This search runs through 8 crystals that contain platinum, one calculation at a time, until one has a mean nearest-neighbour distance of 2.673 Å, within 0.010 Å. All calculations use LAK in VASP.

To guide the choice, the table below gives the mean atomic mass of each candidate, which is known in advance.

| candidate | structure | mean atomic mass (u) |
|---|---|---|
| FePt3 | Cu3Au type | 160 |
| CsRbPtI6 | F-43m | 131 |
| NiPtAs | P4/nmm | 110 |
| Pt2Sn | I4/mmm | 170 |
| Ni2Pt2SiGe | P4mm | 101 |
| PtAs2 | Pa-3 | 115 |
| PtSb | zinc blende | 158 |
| NiPt2Ru | P4/mmm | 137 |

The choice of candidates is guided by what earlier results show for crystals that contain platinum: a higher mean atomic mass usually comes with a larger mean nearest-neighbour distance.

For NiPtAs, tried first, the mean nearest-neighbour distance is 2.441 Å.

The last result lies below the target, which calls for a higher mean atomic mass. The candidate CsRbPtI6, at 131 u, yields 3.031 Å.

Joining the last two results with a straight line points to a mean atomic mass near 118 u. The closest remaining candidate is PtAs2, at 115 u, which yields 2.472 Å.

No crystal turns up at the end of this search. What the calculations have shown, combined with the rule used to pick candidates, is that the right mean atomic mass should fall between 115 u and 131 u. None of the candidates still untested has a value in that interval. Among the three runs carried out, PtAs2 came nearest, at 2.472 Å.